A target minimum direct gap among crystals that contain magnesium

Using HSE06 in VASP 6.6.1, candidates from 9 crystals that contain magnesium are calculated one after the other until one has a minimum direct gap within 0.1 eV of 2.2 eV. Structures were relaxed beforehand with PBEsol. Already available for every candidate is the mean atomic mass, listed here.

| candidate | structure | mean atomic mass (u) |
|---|---|---|
| MgF2 | Pa-3 | 21 |
| MgCd3Te4 | P-43m | 109 |
| MgTiBi2O6 | R-3 | 59 |
| Mg2Ni3O8 | P6_3mc | 27 |
| MgZnSe2 | P6_3mc | 62 |
| MgPbTeSe | R3m | 110 |
| Mg2Cd2Te3Se | C2 | 92 |
| Mg2ZnCdO4 | P4/mmm | 36 |
| MgScSe2I | I-4m2 | 71 |

Earlier results for crystals that contain magnesium show that those with a higher mean atomic mass mostly have a smaller minimum direct gap. This guides the choice among the candidates. For MgTiBi2O6, the first candidate, the calculated minimum direct gap is 3.7 eV. Too high. Next is MgScSe2I, which has a higher mean atomic mass (71 u), giving 2.8 eV. Above target, so the next pick is Mg2Cd2Te3Se, whose mean atomic mass, 92 u, is higher. Result: 2.3 eV. This is the crystal we were looking for, so the search stops here.